# TiTaNbN3 (P3m1): finding the pressure for a given lattice parameter a

We seek the pressure at which TiTaNbN3 (P3m1) has a lattice parameter a of 3.0295 Å (tolerance 0.0030 Å). The lattice parameter a is calculated with PET-OMAD-S, using UPET 0.3.1. Only 0, 5, 10 and 20 GPa may be used as settings for the runs.

Starting at 20 GPa, the calculation gives 2.9663 Å. The value so far is too low. Since pressure usually shortens the lattice parameters, the next setting to try is 5 GPa, which gives 3.0111 Å. A linear estimate from the last two runs puts the target near -1.2 GPa. We take the closest setting, 0 GPa, and obtain 3.0302 Å. This is within the tolerance of the target, so the search ends here.